We search 16 crystals of space group P4mm for one with an elastic constant C33 of 223.45 GPa within 10.00 GPa, calculating elastic constant C33 with PET-OMat-S in UPET for one candidate at a time.

For each candidate, the volume per atom is available from earlier calculations and is given in the table below.

<table>
<tr><th>candidate</th><th>volume per atom (Å³)</th></tr>
<tr><td>Al3CoPtIr</td><td>13.4</td></tr>
<tr><td>Na2Al2SiPb</td><td>24.0</td></tr>
<tr><td>CaIn2Si2</td><td>28.5</td></tr>
<tr><td>TiNiRuW</td><td>14.3</td></tr>
<tr><td>TiCuAgW</td><td>15.6</td></tr>
<tr><td>Cs2Mg2BiSb</td><td>38.7</td></tr>
<tr><td>Mn3Cd2Ni3C2</td><td>11.9</td></tr>
<tr><td>VWSi3Ge</td><td>13.7</td></tr>
<tr><td>ZrInCoAu</td><td>18.3</td></tr>
<tr><td>Hf2TaWN2</td><td>14.2</td></tr>
<tr><td>MnZnAlCu</td><td>13.2</td></tr>
<tr><td>V2CdC2</td><td>15.1</td></tr>
<tr><td>FeCoSiGe</td><td>11.5</td></tr>
<tr><td>HfNb2WN2</td><td>13.6</td></tr>
<tr><td>AlGaCu2Rh2Ru2</td><td>13.4</td></tr>
<tr><td>TiNiCuW</td><td>13.7</td></tr>
</table>

Previous results for crystals of space group P4mm establish a tendency for the elastic constant C33 to be lower where the volume per atom is larger. The search makes use of this. The search starts with V2CdC2: 130.38 GPa. The last value lies below the target. Moving to a smaller volume per atom, FeCoSiGe (11.5 Å³) is calculated, and 224.12 GPa is obtained. As this result lies within tolerance of the target value, this crystal is the one sought.